Target: a volume per atom of 16.411 Å³, within 0.020 Å³, for Ru4GeSn3 (R3). Setting varied: share of Ru replaced by Os. Method: PBEsol in GPAW 26.7.0. No setting other than 0, 25, 50, 75 and 100 % can be run.

Starting at 50 %, the value is 16.342 Å³. This is too low, and a single run does not show which way to go. A second run at 25 % gives 16.259 Å³. Drawing a straight line through the last two points puts the target near 71 %. At 75 %, the nearest available setting, the value is 16.423 Å³. The value falls within the tolerance, and no further runs are needed.

The runs, in the order performed, are as follows.

```
share replaced (%),volume per atom (Å³)
50,16.342
25,16.259
75,16.423
```